Task: among 10 crystals that contain chlorine, locate one whose effective electron mass lies within 0.030 mₑ of 0.836 mₑ. Each candidate gets its own r2SCAN+D3(BJ) calculation in VASP. Before these calculations, another method, PBEsol, relaxes the crystal structures.

Earlier calculations give the band gap for each candidate, listed in the table below.

\begin{tabular}{lrr}
\hline
candidate & structure & band gap (eV) \\
\hline
Cs4NaLiGa2Cl12 & R3m & 3.82 \\
Cs2SnPbCl6 & P4/mmm & 1.38 \\
Cs2LiGaCl6 & R-3m & 3.73 \\
Cs2NaGaCl6 & R-3m & 3.90 \\
Mg4AsNCl2 & I-4m2 & 1.86 \\
Li2AgCl3 & Immm & 3.24 \\
Mg4SbNCl2 & I-4m2 & 1.11 \\
Cs2CdSnCl6 & P4/mmm & 0.41 \\
Bi2SeCl2O & P-4m2 & 1.17 \\
Mg4PNCl2 & I-4m2 & 2.25 \\
\hline
\end{tabular}

For crystals that contain chlorine, earlier results link a larger band gap to a larger effective electron mass in most cases. That guides which candidate comes next.

We start with Cs2SnPbCl6 and get 0.223 mₑ.

Since the value is too low, we try Cs2NaGaCl6, which has a larger band gap (3.90 eV). Result: 0.833 mₑ.

That settles it. This crystal is the one sought, found after two runs.